This section searches 15 crystals of space group Pm for one whose effective hole mass is 0.302 mₑ, within 0.040 mₑ. Each candidate is calculated separately with r2SCAN+D3(BJ) in the unnamed plane-wave code.

For each candidate, the band gap has been determined in earlier calculations:

| candidate | band gap (eV) |
|---|---|
| PtSnSe2S2 | 0.95 |
| Mo4Se7S | 0.94 |
| Bi2Sb2Te5Se | 0.40 |
| GaIn3Se4 | 0.85 |
| Th2Se3S3 | 1.85 |
| GaIn3S4 | 1.31 |
| Bi3SbSe4S2 | 0.51 |
| W4Te3Se5 | 1.00 |
| GaIn3Se2S2 | 1.05 |
| ThSe2S | 1.47 |
| Bi4Te2SeS3 | 1.29 |
| Y3AlN4 | 2.21 |
| SiC3N4 | 1.78 |
| CdHg3O4 | 0.73 |
| Th2SeS5 | 1.88 |

The choice was guided by a trend found in earlier results for crystals of space group Pm: where the band gap is larger, the effective hole mass is mostly larger as well.

The first calculation, for PtSnSe2S2, yields an effective hole mass of 0.547 mₑ.

To lower the result, a candidate with a smaller band gap is selected: Bi3SbSe4S2 (0.51 eV), giving 0.274 mₑ.

Its value lies within the tolerance, and it is thus the crystal sought.